At what strain along [110] under uniaxial stress does the transverse strain of Co3Ni3PtW (P-4m2) come to −0.25 %, within 0.05 %? This is answered by calculations with PBEsol, carried out in VASP. The settings covered by the runs are -2, -1, +1 and +2 %. No other settings can be checked with this data.

The search starts at +2 %, where the result is −0.53 %.
The current value is too low, and a crystal that is stretched in one direction usually shrinks across it. The search therefore moves to +1 %, which gives −0.26 %.
That lies close enough to the target of −0.25 %, so no further runs are needed.